We want the mean nearest-neighbour distance of WSi2 (I4/mmm) to come to 2.53 Å, within 0.01 Å, by changing the thickness of a film with (001) faces. Calculations with PBE in VASP show when it does. Only the settings 3.9, 7.9, 11.8 and 15.7 Å are available for runs.

Start with 7.9 Å: the result is 2.56 Å. That is too high, and one run does not show which way to go, so we try 11.8 Å. It gives 2.57 Å.

Since the result got worse, the next run goes the other way, to 3.9 Å, which gives 2.53 Å. That is close enough to the target of 2.53 Å, and we are done after three runs.